The question is at which strain along [010] under uniaxial stress the uniaxial stress of Ta2O5 (Cmmm) comes to -2.8 GPa, within 0.5 GPa. It was answered by calculations with PBE using VASP 6.6.1. Runs are restricted to the settings -2, -1, +1 and +2 %.

Initially, a value of 2.5 GPa was obtained at +1 %. The result up to this point was too high. This, together with the fact that more stretching needs more tensile stress, led to -1 % being calculated next, and -2.6 GPa was obtained. The target of -2.8 GPa was thus met within the tolerance, and no further runs were made.